Among 14 crystals that contain zinc, one is to be found whose formation energy equals -0.31 eV/atom within a tolerance of 0.06 eV/atom. The candidates are calculated one after another, with MACE-MPA-0+D3(BJ) in MACE 0.3.16.

The following table gives the known mean atomic mass of every candidate.

| candidate | structure | mean atomic mass (u) |
|---|---|---|
| Zn2Ag4Si2S7O | P1 | 54 |
| ZnGeO3 | R3c | 37 |
| CaZn3O4 | Pmm2 | 38 |
| Zn4Si3GeP8 | P-4 | 42 |
| Na2ZnPbO4 | C222_1 | 48 |
| ZnSn2O5 | Cmcm | 48 |
| MgZn3SeS3 | Amm2 | 49 |
| Mg3ZnO4 | R3m | 25 |
| MnZnPCl | R3m | 47 |
| Nb2ZnCdS7 | C2 | 53 |
| MgZn2CdSe4 | Pm | 73 |
| Zn2BrN | Pnma | 56 |
| Zn2SO4 | P2/c | 32 |
| ZnPbTeSe | R3m | 120 |

For crystals that contain zinc, earlier results indicate that the formation energy is mostly higher where the mean atomic mass is higher. This trend is used in choosing the next candidate.

A first calculation is made for Nb2ZnCdS7, giving -0.64 eV/atom. As the result is too low, Zn2BrN is taken next, its mean atomic mass of 56 u being higher. The calculation gives -0.49 eV/atom. This is too low, so a crystal with a higher mean atomic mass is taken next: MgZn2CdSe4, whose mean atomic mass is 73 u. It gives -0.79 eV/atom. The outcome for MgZn2CdSe4 moves away from the target, so the mean atomic mass is seen to be an imperfect guide. The search is continued with the remaining candidates. A value below the target calls for a crystal with a higher mean atomic mass. The choice falls on ZnPbTeSe (120 u), which yields -0.31 eV/atom. This result is within the tolerance of the target, so the search among the crystals is complete.